The aim is to find the thickness of a film with (001) faces at which TiSi2 (Cmcm) has a work function of 4.496 eV (within 0.005 eV), using r2SCAN calculations carried out with VASP 6.6.1. Structural relaxation had been carried out separately with LDA, prior to the calculations reported here. Only the settings 3.5, 5.3, 7.1 and 8.8 Å were accessible in the calculations.

The search begins at 8.8 Å, where the result is 4.594 eV. Here the opening run sat at a limit of the range and came out too high. The search therefore turns to the remaining side, where 7.1 Å gives 4.508 eV.

Moving in the same direction but further, to 5.3 Å, yields 4.495 eV. The result meets the target of 4.496 eV within the tolerance, which ends the search.